We calculate the uniaxial stress of In2Au (antifluorite) with PET-MAD-S 1.6 in UPET at several values of the strain along [110] under uniaxial stress, and stop when it reaches 0.654 GPa within 0.090 GPa. At present the workflow accepts just the settings -2, -1, +1 and +2 %.

Our first run uses +1 % and returns 0.400 GPa.

The result so far is too low. Since more stretching needs more tensile stress, the search moves to +2 %, which gives 0.828 GPa. The results for the neighbouring settings +1 % and +2 % straddle 0.654 GPa, and neither is close enough. The search settles on +2 %, the closer of the two, with 0.828 GPa. A linear fit between them reaches the target at about +1.6 %.